This section identifies which of 12 crystals that contain zinc reaches a band gap of 0.871 eV to within 0.070 eV. Each candidate is calculated in turn with PBE in VASP. The geometries entering these calculations had been relaxed with PBEsol.

The mean atomic mass, known beforehand for all candidates, is given in the table below.

| candidate | structure | mean atomic mass (u) |
|---|---|---|
| Zn5Se2S3 | R3m | 58 |
| Zn3CdS4 | Pm | 55 |
| Zr3ZnCu2 | Fd-3m | 78 |
| Mg2ZnCdO4 | P3m1 | 36 |
| Zn6Te5Se | C2 | 92 |
| CaZn2SbN | Pmmm | 61 |
| Zn2Cd2SeS3 | P3m1 | 66 |
| Zn2CdHgS4 | P3m1 | 72 |
| Zn2PbSe3 | Immm | 96 |
| ZnCdC2O6 | R-3 | 30 |
| ZnAg | R-3m | 87 |
| Zn3PbTe4 | P6_3mc | 114 |

The choice of candidates follows a trend from earlier results for crystals that contain zinc: a higher mean atomic mass mostly comes with a smaller band gap.

As the first candidate, Zr3ZnCu2 has a band gap of 0.000 eV.

Being below the target, the result calls for a lower mean atomic mass. The next candidate, Zn5Se2S3 at 58 u, gives 1.596 eV.

A straight line through the last two results puts the target at a mean atomic mass of about 67 u. Of the remaining candidates, Zn2Cd2SeS3 comes nearest (66 u), and it gives 0.899 eV.

This matches the target of 0.871 eV, so the search ends with this crystal.